**The pressure at which Fe4Co3Rh (P4/mmm) reaches a target density**

We look for the pressure at which the density of Fe4Co3Rh (P4/mmm) reaches 8.79 g/cm³ within 0.02 g/cm³, and answer this with MACE-MPA-0 calculations in MACE 0.3.16. Only the settings 0, 3, 6 and 9 GPa are open to calculation.

At 0 GPa, the first run yields 8.55 g/cm³.

The current result is too low. It is known that pressure raises the density. The search accordingly steps to 6 GPa, where the value becomes 8.78 g/cm³.

With this value inside the tolerance, no further run is needed.